## Search for a target effective hole mass among crystals of space group I-42d

Among 9 crystals of space group I-42d, a crystal with an effective hole mass of 0.33 mₑ, within 0.02 mₑ, was sought by calculating the effective hole mass of one candidate after another with PBE in VASP 6.6.1. The candidates and their band gap, as known from earlier calculations, are set out below.

```
candidate  band gap (eV)
MgSnP2              1.19
LiGaS2              2.83
CdSiAs2             0.38
AgBS2               2.06
LiGaTe2             1.59
MgSnN2              0.98
Hf2SiN4             1.58
BeSiAs2             1.05
LiAlTe2             2.45
```

Among crystals of space group I-42d, a larger band gap has in earlier results mostly gone with a larger effective hole mass, which served as a guide in choosing the next candidate.

A calculation for MgSnP2, the first candidate, yields 0.25 mₑ. Too low a value calls for a larger band gap, so LiGaTe2, with 1.59 eV, follows and gives 0.34 mₑ. Its result meets the target of 0.33 mₑ within the tolerance, which identifies it as the crystal sought.